### A search among crystals of three elements for a crystal with a given minimum direct gap

Among 12 crystals of three elements, we seek one whose minimum direct gap equals 4.44 eV within 0.10 eV, evaluating the candidates one after another with PBEsol in FLEUR MaX-R8.1. The calculations start from structures that had already been relaxed with PBE. The table below gives the known mean atomic mass of each candidate.

| candidate | structure | mean atomic mass (u) |
|---|---|---|
| HfSn3O8 | Pmmm | 55.22 |
| NaInTe2 | I4/mcm | 98.25 |
| Cd5SeS4 | R3m | 76.93 |
| Si5PbN8 | R-3m | 32.83 |
| InCu7O4 | C2/m | 51.97 |
| LiNbO3 | R3c | 29.57 |
| LiCoO2 | R-3m | 24.47 |
| SrZrO3 | Imma | 45.37 |
| Li2TiF6 | P4_2/mnm | 19.53 |
| BaLi2Se2 | I4/mmm | 61.83 |
| CsPbF3 | cubic perovskite | 79.42 |
| Al2InSb3 | P3m1 | 89.01 |

Among crystals of three elements, a higher mean atomic mass has mostly gone with a smaller minimum direct gap in earlier results, which helped direct the search.

1. We begin with NaInTe2, which gives 0.71 eV.
2. This is too low, so a crystal with a lower mean atomic mass comes next: LiNbO3, whose mean atomic mass is 29.57 u. It gives 3.53 eV.
3. Since the result lies below the target, we turn to a crystal with a lower mean atomic mass, namely Li2TiF6 (19.53 u), which yields 4.51 eV.

This is the crystal that was sought, and the search ends here.